### Searching among crystals of two elements for a crystal with a chosen elastic constant C33

This search looks among 11 crystals of two elements for an elastic constant C33 of 93 GPa within 10 GPa. Each candidate is calculated in turn with PBEsol in SIESTA. Earlier calculations already provide volume per atom for all candidates, summarised in this table.

```
candidate  structure  volume per atom (Å³)
HfO2          rutile                  12.4
NaN3            R-3m                  14.7
TiAl          P4/mmm                  15.9
TaTe4         P4/mcc                  29.4
NiS         P4_2/mmc                  15.4
MgB2          P6/mmm                   9.7
ZrSe       NiAs type                  19.6
WGe          WC type                  15.8
InPb            R-3m                  28.6
Si2Pb           P3m1                  26.4
SnO2          rutile                  12.6
```

Guiding the choice is a rule from earlier results for crystals of two elements: as volume per atom rises, elastic constant C33 mostly falls.

A first calculation on TiAl yields 178 GPa. Since the result is too high, ZrSe is chosen next for its larger volume per atom of 19.6 Å³, and it gives 268 GPa. Against the rule of thumb, ZrSe lands further from the target, which shows that volume per atom alone does not decide. The search continues. Since the result is above the target, TaTe4 is chosen next for its larger volume per atom of 29.4 Å³. Its result is 87 GPa. That matches 93 GPa closely enough, so the search stops after three runs.